Question: which of 9 films with (11-20) faces has an ionisation energy of 4.7 eV, within 0.1 eV? The ionisation energy is calculated with r2SCAN+D3(BJ)-ATM in the unnamed code, one candidate at a time. Structures: relaxed first with PBE, a separate method. Each candidate has a known band gap from earlier work. The values are these:

```
candidate            crystal structure             film  band gap (eV)
ZnHg2SeS2(11-20)                  P3m1            6.2 Å           1.43
MgZn3Se2S2(11-20)                 P3m1           10.0 Å           2.69
Al2Ga3AsP4(11-20)                  R3m            5.9 Å           0.75
AlInAs2(11-20)                     R3m            6.3 Å           0.72
Ga5As4P(11-20)                     R3m            4.0 Å           1.90
AlIn4Sb3N2(11-20)                  R3m            8.3 Å           0.15
Zn2Hg3Te3Se2(11-20)                R3m            8.9 Å           1.17
Ge3Sn(11-20)                       R3m  8.5 Å, H-capped           0.90
CsKPtBr3Cl3(11-20)                 R3m           15.0 Å           1.93
```

Among films with (11-20) faces, earlier results link the two properties. When the band gap is larger, the ionisation energy is mostly higher. The choice follows this.

First candidate: CsKPtBr3Cl3(11-20), giving 7.0 eV. Since the result is too high, the next candidate has a smaller band gap. This is AlIn4Sb3N2(11-20), with 0.15 eV. Its result: 4.7 eV. The result is within the tolerance. The search ends with this crystal.